Finding the share of Sn replaced by Pb that gives SnTe (rock salt) a target lattice parameter a

I look for the share of Sn replaced by Pb at which the lattice parameter a of SnTe (rock salt) comes to 6.566 Å, within 0.008 Å, using SevenNet-l3i5 in SevenNet. I can give results for 0, 25, 50, 75 and 100 % only, since these are the settings at which runs are possible.

The run at 50 % comes first and gives 6.494 Å. Too low so far. Since a single run does not fix the direction, I run at 0 % as well and get 6.413 Å.

A linear estimate from the last two runs puts the target near 94 %, so I run at 100 %, the closest available setting. It gives 6.568 Å. With this, the search is done. The result is within the tolerance, and it took three runs.